Finding the biaxial strain in the (001) plane at which HfNF (P-1) reaches a target mean nearest-neighbour distance

Calculations with PBE in VASP 6.6.1 are used to find the biaxial strain in the (001) plane that brings the mean nearest-neighbour distance of HfNF (P-1) to 2.0748 Å, within 0.0008 Å. Calculations can be done at -1, 0, +1 and +2 % and at no other setting.

Starting at 0 %, the result is 2.0693 Å. It is known that stretching a crystal usually moves its atoms apart. With the current value too low, the search continues at +1 %, which yields 2.0749 Å. This is within the tolerance, and the search ends. By interpolation between the runs, exactly 2.0748 Å corresponds to about +0.98 %.